**Tuning the transverse speed of sound of RbI (rock salt) by share of Rb replaced by Cs**

For RbI (rock salt), we look for the share of Rb replaced by Cs that gives a transverse speed of sound of 1.107 km/s within 0.006 km/s, using PBEsol calculations in VASP. The setup permits runs at 0, 25, 50, 75 and 100 %. No intermediate or further settings enter the calculation.

We start at 0 % and obtain 1.205 km/s. The value from the first run is too high. That run used an extreme setting, so the search moves to the one side left open and tries 25 %. The result is 1.164 km/s. Drawing a straight line through the last two results, we expect the target at about 60 %. The run at 50 %, the nearest setting, yields 1.130 km/s. The last two runs define a line that meets the target at roughly 67 %. We take the nearest setting, 75 %, and get 1.108 km/s. This lies within the tolerance, and the search ends after four runs.

Below we list the runs described so far, one row per run, in order of execution.

```
share replaced (%)	transverse speed of sound (km/s)
0	1.205
25	1.164
50	1.130
75	1.108
```